Which of 12 crystals that contain oxygen has a band gap of 2.36 eV, within 0.20 eV? We calculate the band gap for one candidate at a time with PBE in Quantum ESPRESSO.

The following table summarises what earlier calculations tell us about the mean nearest-neighbour distance of each candidate.

| candidate | structure | mean nearest-neighbour distance (Å) |
|---|---|---|
| CoCuO2 | P4/mmm | 2.0456 |
| BaSr2P2O8 | R-3m | 1.8031 |
| RbIO4 | I4_1/a | 2.0039 |
| Cs2TaNbO6 | Pmm2 | 2.1283 |
| TaAgO3 | cubic perovskite | 2.1629 |
| MgCoO3 | R-3 | 1.9065 |
| Sr3Ti2NbO9 | P4/mmm | 2.1338 |
| YTaO4 | I4_1/amd | 1.9327 |
| KAg3O2 | P-3m1 | 2.3293 |
| ZrHfTiSiO8 | Pmm2 | 1.8489 |
| CaCrO4 | I4_1/amd | 1.7835 |
| Hf3O8 | Cmmm | 2.0647 |

Previous results for crystals that contain oxygen point to a simple trend, in which those with a larger mean nearest-neighbour distance mostly have a smaller band gap. The choice of candidates follows this trend.

Sr3Ti2NbO9 goes first, with a band gap of 0.00 eV. Too low, so we move to a smaller mean nearest-neighbour distance and try MgCoO3 (1.9065 Å). Its result is 0.00 eV. The value is too low. CaCrO4 has a smaller mean nearest-neighbour distance, namely 1.7835 Å, so it comes next, giving 2.28 eV. This is the crystal we were looking for, and the search ends here.